The task is to find out at which strain along [100] under uniaxial stress the mean nearest-neighbour distance of BaSrBi6 (P4/mmm) equals 3.487 Å, within 0.002 Å, using calculations with PET-OMAD-S in UPET 0.3.1. One practical point before we go on: calculations can be done only at -3, -2, -1 and 0 %.

The first run, at 0 %, gives 3.520 Å. Our result is too high, so we need to move the setting. We know that stretching a crystal usually moves its atoms apart. That points us to -1 %, which gives 3.508 Å. If we draw a straight line through the last two results, it hits the target at about -2.7 %. We run the nearest available setting, -3 %, and get 3.487 Å. We have hit the target of 3.487 Å closely enough, so no more runs are needed. In total the search took three runs.